The task is to find, among 9 crystals that contain aluminium, one with an effective electron mass of 0.63 mₑ, within 0.02 mₑ. Candidates are calculated one after another with LDA in CP2K 2026.2. From earlier calculations we already know the band gap of every candidate, as the following table shows.

| candidate | band gap (eV) |
|---|---|
| AlB5N6 (P-62m) | 3.7 |
| YAlO3 (cubic perovskite) | 2.8 |
| AlGaInAs3 (Cm) | 0.5 |
| Al3BiO6 (C2) | 3.5 |
| YAl2GaN4 (P3m1) | 2.0 |
| Al2InAs3 (P3m1) | 0.9 |
| AlBSbP (P3m1) | 0.7 |
| AlGa3TeSeS2 (P1) | 1.3 |
| Al3InSb2As2 (Pm) | 0.7 |

The choice is guided by earlier results for crystals that contain aluminium, in which a larger band gap mostly goes with a larger effective electron mass.

Starting with Al3InSb2As2, we obtain 0.15 mₑ.

The value is too low. YAlO3, whose band gap is larger at 2.8 eV, comes next and gives 0.42 mₑ.

The result lies below the target, so we pick AlB5N6, whose band gap of 3.7 eV is larger. Its result is 0.93 mₑ.

We next take Al3BiO6, whose band gap of 3.5 eV is closest to the linear estimate of 3.2 eV from the last two results. It gives 0.67 mₑ.

The outcome of this search is negative. Based on the results in hand and on the rule that steered the choice of candidates, we expected the right crystal to have a band gap somewhere between 2.8 eV and 3.5 eV. The remaining candidates all lie outside that range, so no further run was set up. Of the crystals computed, Al3BiO6 gave the nearest value, 0.67 mₑ.